Using rev-vdW-DF2 in VASP, we search for the strain along [11-20] under uniaxial stress at which the volume per atom of NbWTe4 (P-6m2) equals 25.690 Å³ to within 0.020 Å³. In answering this, we are restricted to the settings at which a run can be made, namely -3, -2, -1 and 0 %.

Our first run is made at 0 % and returns 25.992 Å³.

We know that stretching a crystal usually gives it more volume. With the current value too high, this points us toward −1 %, and the run there gives 25.881 Å³.

By a linear estimate from the last two runs, the target should lie at about −2.7 %. The run at −3 %, the nearest setting available, gives 25.686 Å³.

Since this is within the tolerance of the target, the search ends at this point.